The aim was to find, among 13 crystals of three elements, a crystal with a maximum zone-centre phonon frequency without LO shift of 212.6 cm⁻¹ within 20.0 cm⁻¹. Calculations used PBE in VASP, one candidate after another.

For each candidate, the mean nearest-neighbour distance is known from earlier calculations, as shown in the following table.

| candidate | structure | mean nearest-neighbour distance (Å) |
|---|---|---|
| Ti3PtS8 | R-3m | 2.43 |
| TiGeO4 | P2_1/c | 1.92 |
| CsAuSe | Cmcm | 2.86 |
| Fe3Co2Pt | P4/mmm | 2.49 |
| Sc2AlN3 | I4/mmm | 2.10 |
| Cu3I2Br | Imm2 | 2.55 |
| SiPN3 | Amm2 | 1.67 |
| Mg2TiO4 | spinel | 1.93 |
| YTaO4 | P-4m2 | 2.11 |
| MgZnS2 | P-4m2 | 2.39 |
| Sc3GaC | Pm-3m | 2.43 |
| ZrHfSe4 | P2_1/m | 2.71 |
| NiPtTe2 | P-3m1 | 2.72 |

Among crystals of three elements, a larger mean nearest-neighbour distance mostly goes with a lower maximum zone-centre phonon frequency without LO shift, according to earlier results. This trend guided the search.

The first candidate is Sc3GaC. Its maximum zone-centre phonon frequency without LO shift is 466.3 cm⁻¹.

The value is too high. The next candidate, ZrHfSe4, has a larger mean nearest-neighbour distance of 2.71 Å and gives 229.4 cm⁻¹.

This crystal meets the target of 212.6 cm⁻¹, and the search ends.